For NbW3CN3 (Cm), I searched for the biaxial strain in the (001) plane that gives a mean nearest-neighbour distance of 2.2136 Å, within 0.0020 Å. The runs used PBE in Quantum ESPRESSO. At the moment the only settings I can compute are -3, -1.5, 0, +1.5 and +3 %.

Starting at 0 %, I got 2.1934 Å.
The current value is too low. The relevant fact here is that stretching a crystal usually moves its atoms apart. Following it, the next setting is +3 %. That run gives 2.2135 Å.
That is close enough to the target of 2.2136 Å, and I stopped there.